We are looking among 10 crystals of three elements for one with a maximum zone-centre phonon frequency without LO shift of 404.5 cm⁻¹, to within 10.0 cm⁻¹. Each candidate is calculated separately with PET-MAD-S 1.6 in UPET. For each candidate, the volume per atom is known from earlier calculations and is given in the following table.

```
candidate           volume per atom (Å³)
InAgAu2 (F-43m)                     18.6
Li2AlTl (Heusler)                   17.7
Al2GaAs3 (Imm2)                     22.9
La2Se2S (P-6m2)                     34.8
ZnPbSe2 (R-3m)                      23.7
Zr2CN (P4/mmm)                      12.6
Al4CuRh (I422)                      15.1
Sc2Zr2Al3 (P6/mmm)                  20.1
Al3InAs4 (P-43m)                    24.2
KTlTe (Pnma)                        37.9
```

Earlier results tell us that for crystals of three elements, the maximum zone-centre phonon frequency without LO shift is mostly lower when the volume per atom is larger. That guides the choice here. The first candidate is Li2AlTl. Its maximum zone-centre phonon frequency without LO shift comes out as 337.1 cm⁻¹. The result is below the target. We move to a smaller volume per atom and pick Zr2CN (12.6 Å³), which gives 476.2 cm⁻¹. A linear estimate from the last two results points to a volume per atom of about 15.2 Å³. The closest remaining candidate is Al4CuRh, at 15.1 Å³. It gives 355.4 cm⁻¹. No crystal was found in this search. The rule we followed, read together with the values calculated so far, puts the volume per atom of the wanted crystal between 12.6 Å³ and 15.1 Å³. We have no untried candidate in that interval, so the search stops. Of everything computed, Al4CuRh came nearest, with 355.4 cm⁻¹.